This section describes a search for the biaxial strain in the (110) plane that brings the density of CdCu2GeSe4 (I-42m) to 5.73 g/cm³, within 0.01 g/cm³. All runs use r2SCAN in GPAW 26.7.0. Calculations are available only at the following settings: -1.5, -0.75, 0, +0.75 and +1.5 %.

An initial calculation at +1.5 % yields 5.53 g/cm³. The present value is too low. As stretching a crystal usually lowers its density, the appropriate next setting is 0 %. The calculation at this setting gives 5.63 g/cm³.

Fitting a straight line to the two most recent runs gives an estimate of about -1.50 %. The nearest setting that can be used is -1.5 %, where the result is 5.73 g/cm³. The deviation from 5.73 g/cm³ is within the tolerance. The search is therefore complete after three runs.